Here I determine the biaxial strain in the (001) plane at which Ti2CdPb (Pmmm) reaches a Fermi velocity of 2.966 ×10⁵ m/s, within 0.004 ×10⁵ m/s, by calculation with PBE in Elk. I can only carry out calculations at -1.5, -0.75, 0, +0.75 and +1.5 % and at no other setting.

My first calculation is at 0 %, and the result is 3.018 ×10⁵ m/s. Too high. I need a second run to see which way to move, and at +0.75 % I obtain 3.046 ×10⁵ m/s.

From the last two points, a straight line gives roughly −1.39 %. The closest setting I can use is −1.5 %, and it gives 2.966 ×10⁵ m/s. This is within the tolerance, so the search ends here after three runs.